# Finding the pressure that gives LiI (rock salt) the wanted maximum zone-centre phonon frequency without LO shift

At what pressure does LiI (rock salt) reach a maximum zone-centre phonon frequency without LO shift of 208.16 cm⁻¹, within 5.00 cm⁻¹? To find out, I run calculations with PBE in VASP. Runs are possible only at the following settings: 0, 1, 2, 3 and 4 GPa.

Starting at 0 GPa, the calculation gives 116.77 cm⁻¹. The value from the first run, taken at an end of the range, was too low. The settings left to try all lie on the same side of it. Of these, 1 GPa is next, with a result of 148.54 cm⁻¹. A straight line through the last two runs reaches the target at about 2.9 GPa. The nearest available setting is 3 GPa, which gives 191.40 cm⁻¹. A linear estimate from the last two points puts the target near 3.8 GPa. I run at 4 GPa, the closest setting, and get 207.79 cm⁻¹. With this result inside the tolerance, the search is complete after four runs.